Selecting a crystal with a prescribed band gap from crystals that contain germanium

The search covers 13 crystals that contain germanium and seeks a band gap of 1.861 eV, within 0.080 eV. The band gap of each candidate is calculated separately with LDA in GPAW. The structures were taken from an earlier relaxation with r2SCAN.

For all candidates, the mean atomic mass is already available, as listed below.

```
candidate   structure  mean atomic mass (u)
SiGe4            C2/m                  63.7
Si2Ge            P3m1                  42.9
SiGeSn2O8         I-4                  38.8
Ni4GeSn         P-6m2                  71.0
SiGe7           P-4m2                  67.1
TaWSi3Ge           Cm                  86.9
GeO2             Pbcn                  34.9
SiGe8Sn            Cm                  72.8
TiGeO4         P2_1/c                  30.7
ZrSi3Ge2N8         C2                  30.9
SiGeO4           Pnc2                  27.5
Li2MgGeSe4      I-42m                  53.3
NiIrSiGe         Pmm2                  87.9
```

Within crystals that contain germanium, earlier results link a higher mean atomic mass to a smaller value of band gap in most cases. The candidates are chosen accordingly.

Starting with TaWSi3Ge, the band gap is found to be 0.000 eV. This result is too low, so the next candidate has a lower mean atomic mass: Li2MgGeSe4, with 53.3 u. It gives 1.561 eV. A linear estimate from the last two results puts the target near a mean atomic mass of 46.8 u. The nearest remaining candidate is Si2Ge (42.9 u), which yields 0.533 eV. The calculation for Si2Ge did not bring the result closer to the target, which shows that factors other than the mean atomic mass play a part. The search goes on. Because the result is too low, SiGeO4 is calculated next. Its mean atomic mass of 27.5 u is lower, and it yields 3.347 eV. A straight line through the previous two results reaches the target at a mean atomic mass of about 35.6 u. Calculating GeO2, the closest remaining candidate at 34.9 u, gives 1.828 eV. This crystal matches the target 1.861 eV, so the search stops here after five runs.